Among 13 crystals that contain cobalt, a crystal is sought with a mean nearest-neighbour distance of 2.26 Å, within a tolerance of 0.02 Å. The mean nearest-neighbour distance of each candidate is calculated in turn with PBEsol, using Quantum ESPRESSO 7.5. The mean atomic mass of each candidate, already known, is listed in the following table.

| candidate | mean atomic mass (u) |
|---|---|
| TiCo3N (Pm-3m) | 48 |
| CoNiRu2 (P3m1) | 80 |
| In2Co2Au (P3m1) | 109 |
| Co2PBr (P-6m2) | 57 |
| CoNiSi2 (Pmn2_1) | 43 |
| Fe3Co3Pb2C2 (Pmmm) | 78 |
| BaCoS2 (P4/nmm) | 65 |
| Sr3Co2Br2O5 (I4/mmm) | 52 |
| CoCu2Ag2 (R3m) | 80 |
| Ti2CoPd (Pmma) | 65 |
| CoPdAsP (Pmm2) | 68 |
| Co2Ni2Pd (R-3m) | 68 |
| CoNiSe2 (P-3m1) | 69 |

In earlier results for crystals that contain cobalt, the mean atomic mass and the mean nearest-neighbour distance mostly rise together, those with a higher mean atomic mass having a larger mean nearest-neighbour distance. This serves as a guide to the choice. The first candidate is In2Co2Au, for which the mean nearest-neighbour distance comes out as 2.55 Å. Since the value exceeds the target, the next candidate should have a lower mean atomic mass. The choice falls on CoNiRu2 (80 u), which gives 2.49 Å. This result is too high, so a crystal with a lower mean atomic mass is taken next: Co2PBr, with a mean atomic mass of 57 u. It gives 2.32 Å. On a linear estimate, the target should be met at a mean atomic mass near 49 u. TiCo3N, with a mean atomic mass of 48 u, is the nearest of the remaining crystals and gives 2.02 Å. A straight line through the preceding two results meets the target at a mean atomic mass of approximately 55 u. The candidate closest to this is Sr3Co2Br2O5, with 52 u, and it yields 2.25 Å. This crystal is therefore the one sought, and the search ends.